## Adjusting biaxial strain in the (001) plane to bring GaIn3TeSe3 (Pm) to a target mean nearest-neighbour distance

Target for GaIn3TeSe3 (Pm): a mean nearest-neighbour distance of 2.5879 Å, within 0.0010 Å. I vary the biaxial strain in the (001) plane and calculate each setting with r2SCAN+D3(BJ) in GPAW 26.7.0. My calculations are restricted to -2.25, -1.5, -0.75 and 0 %, so the answer has to come from those runs.

At 0 % the first run gives 2.5968 Å. The value so far is too high. Since stretching a crystal usually moves its atoms apart, I moved to −0.75 %, which gives 2.5908 Å. Still short of the target in the same direction, so next is −1.5 %. Result: 2.5846 Å. Between −1.5 % and −0.75 % there is no further setting to try. Their results bracket 2.5879 Å, but neither falls within the tolerance. I note −0.75 % as the closest, with 2.5908 Å, and a linear estimate of about −1.10 % for where 2.5879 Å would be reached.